Sought: the biaxial strain in the (001) plane that gives Cs2NaYBr6 (Fm-3m) an effective electron mass of 1.281 mₑ, within 0.006 mₑ. All runs were made with rSCAN in VASP 6.6.1. No settings other than -0.8, 0, +0.8 and +1.6 % were considered in the calculations.

The search is started at 0 %, where 1.317 mₑ is obtained. As the value is too high and a single run gives no direction, a further run at -0.8 % is required. It gives 1.280 mₑ. The deviation from the target is within the tolerance. The search was therefore closed. From an interpolation between the runs, exactly 1.281 mₑ is expected at about -0.778 %.